### Lattice parameter a of WO2 (P6_3/mmc) as a function of share of W replaced by Mo

For WO2 (P6_3/mmc), I searched for the share of W replaced by Mo that gives a lattice parameter a of 2.8225 Å, within 0.0008 Å. The runs used PBE+D3(BJ) in VASP 6.6.1. I can only run it at 0, 25, 50, 75 and 100 %.

Starting at 75 %, I got 2.8189 Å. The value is below the target. With a single run the direction is unclear, so I tried 50 %. That gives 2.8230 Å. This one is within the tolerance. The search is finished.